The goal is to find the biaxial strain in the (0001) plane at which the density of states near the Fermi level of CoNiMoSi3 (R3m) comes to 0.573 states/eV per atom, give or take 0.008 states/eV per atom. The tool for this is PBEsol, run in VASP. Runs were possible at a fixed set of values, namely -0.8, 0, +0.8 and +1.6 %.

At 0 %, the first calculation yields 0.623 states/eV per atom. The result lies above the target. A second run, at +1.6 %, is needed to find the direction. It yields 0.733 states/eV per atom. Following a straight line through the last two points leads to about −0.73 %. The nearest setting on offer is −0.8 %, and it yields 0.573 states/eV per atom. The value falls within the tolerance. With three runs, the search is complete.